Strain along [100] under uniaxial stress required for a target density of WC (Cmcm)

Calculations with PBEsol in GPAW determine the strain along [100] under uniaxial stress at which the density of WC (Cmcm) comes to 14.93 g/cm³, within 0.01 g/cm³. The choice of setting is restricted to -3.6, -2.4, -1.2 and 0 %.

At 0 %, the first result is 14.81 g/cm³. Because stretching a crystal usually lowers its density, a value that is too low calls for a move to -2.4 %. That setting gives 14.89 g/cm³.

A straight line through the last two runs reaches the target at about -3.6 %. The nearest available setting, -3.6 %, gives 14.93 g/cm³. The result is within the tolerance, so the search stops here, after three runs.

The table lists every run above in the order in which it was made.

```json
[
  {"strain (%)": 0, "density (g/cm³)": 14.81},
  {"strain (%)": -2.4, "density (g/cm³)": 14.89},
  {"strain (%)": -3.6, "density (g/cm³)": 14.93}
]
```